Which of 11 single layers has an electron affinity of 5.5 eV, within 0.1 eV? The electron affinity is calculated for one candidate at a time, with vdW-DF-C09 in SIESTA.

From earlier calculations, we already have the band gap for each candidate:

| candidate | band gap (eV) |
|---|---|
| GeS | 1.5 |
| MoTe2 | 1.1 |
| GeSe | 1.2 |
| BrO3 | 0.8 |
| SrBi2Te4 | 1.3 |
| YIO | 3.5 |
| GeTe | 0.8 |
| PtSe2 | 1.3 |
| TiBrN | 0.6 |
| WMoSe4 | 1.6 |
| MgI2 | 3.7 |

Earlier results for single layers show a trend. Those with a larger band gap mostly have a smaller electron affinity. This guides the choice. The search begins with WMoSe4. It gives 3.9 eV. Below target, so the search turns to a smaller band gap. TiBrN has 0.6 eV and gives 5.5 eV. It meets the tolerance. This crystal is the answer, found after two runs.